For TiCoAs (half-Heusler), the question is which shear strain between [001] and [110] brings the mean nearest-neighbour distance to 2.3782 Å, within 0.0020 Å. Runs with PBEsol in CP2K settle it. Only a discrete set of settings can be examined here, namely 0, +1.5, +3 and +4.5 %.

Starting at +4.5 %, we find 2.3653 Å. The first run used a setting at one end of the available range, and its value came out too low. Only the settings on one side of it therefore remain, and the next is +1.5 %, which gives 2.3929 Å. A linear estimate from the last two runs places the target near +3.1 %. We take the nearest available setting, +3 %, and obtain 2.3791 Å. That is within the tolerance, and the search stops here.